This section describes a search among 8 crystals of four elements for a density of 4.403 g/cm³, within a tolerance of 0.200 g/cm³. Each candidate was calculated in turn with PET-MAD-S 1.6 as implemented in UPET 0.3.1. The following table gives the known mean atomic mass of each candidate.

| candidate | mean atomic mass (u) |
|---|---|
| InCdCuO3 (P3m1) | 56.5 |
| Ti3VAl2N2 (P3m1) | 34.6 |
| Zr2Ta4WC7 (Cm) | 83.9 |
| BaLiGaF6 (P-31c) | 36.4 |
| TiNbPb2O6 (Pmm2) | 65.1 |
| TaNb3Sb2As2 (Cm) | 106.6 |
| Al3B2As3P2 (R3m) | 38.9 |
| Ga5SbAs2N4 (P3m1) | 56.4 |

The choice is guided by earlier results for crystals of four elements: those with a higher mean atomic mass mostly also have a higher density.

The search begins with InCdCuO3. Its density is 7.705 g/cm³.

The value lies above the target. A crystal with a lower mean atomic mass is therefore next: Ti3VAl2N2, whose mean atomic mass is 34.6 u. It gives 4.514 g/cm³.

This crystal satisfies the target of 4.403 g/cm³, which ends the search.